## Selecting one of the crystals of two elements by its longitudinal speed of sound

The task is to find, among 10 crystals of two elements, one with a longitudinal speed of sound of 2.410 km/s ± 0.200 km/s. Candidates are calculated one by one with PET-MAD-S 1.6 in UPET. For each candidate, the volume per atom is already known from earlier calculations. The values follow.

```
candidate	structure	volume per atom (Å³)
PtRu7	Fmm2	13.72
Ga2Pt	antifluorite	17.54
NbMo2	P-3m1	16.46
PtP2	Pa-3	15.69
Si3N4	I-43d	9.56
SrLa	R-3m	42.47
TaW3	Cmmm	16.39
LiSc	CsCl type	21.21
YAg	Cmcm	24.72
Si11Sn	P3m1	21.27
```

For crystals of two elements, earlier results link volume per atom and longitudinal speed of sound. A larger volume per atom usually comes with a lower longitudinal speed of sound. The next candidate is chosen on this basis. First comes NbMo2, with a longitudinal speed of sound of 5.257 km/s. The value is too high. So the next pick is YAg, whose volume per atom is larger, at 24.72 Å³. It gives 3.690 km/s. The result lies above the target. Next is SrLa, with a larger volume per atom of 42.47 Å³. It gives 2.449 km/s. Its value meets the target of 2.410 km/s. This is the crystal that was looked for.